# Mean nearest-neighbour distance of Pt (fcc) tuned by thickness of a film with (001) faces

Calculations with MACE-MPA-0 in MACE 0.3.16 were used to find the thickness of a film with (001) faces that brought the mean nearest-neighbour distance of Pt (fcc) to 2.793 Å, within 0.001 Å. The runs were limited to 6, 9.9, 13.9 and 17.9 Å. No other settings were possible.

A first calculation at 13.9 Å gave 2.788 Å. Since the value was too low and one run gave no direction, the next run was placed at 6 Å. Result: 2.770 Å.

The result moved away from the target, so the setting was changed to 17.9 Å, on the other side. Result: 2.793 Å. That met the target within the tolerance. The search was closed after three runs.

Each run described above is listed here in the order it was done.

| thickness (Å) | mean nearest-neighbour distance (Å) |
|---|---|
| 13.9 | 2.788 |
| 6 | 2.770 |
| 17.9 | 2.793 |